## Finding the strain along [100] under uniaxial stress that gives HfWO5 (Pmn2_1) a set volume per atom

The task was to find the strain along [100] under uniaxial stress that brought the volume per atom of HfWO5 (Pmn2_1) to 14.777 Å³, within 0.006 Å³. Calculations were done with RPBE in SIESTA 5.4.2. The available runs covered -1.5, -1, -0.5 and 0 % and no other settings.

Starting at 0 %, we obtained 14.852 Å³. So far the value had been too high. As stretching a crystal usually gives it more volume, the search continued at -0.5 %, where the result was 14.822 Å³. The last step went the right way but not far enough, so the next run was at -1.5 %. It gave 14.761 Å³. The target lay between the results at -1.5 % and -0.5 %, so the next run was at -1 %, between them. It gave 14.791 Å³. Between the neighbouring settings -1.5 % and -1 % the result passed the target of 14.777 Å³, but both values were outside the tolerance. We therefore recorded -1 %, whose value of 14.791 Å³ was closest, and noted that a straight line between the two results reached the target at about -1.23 %.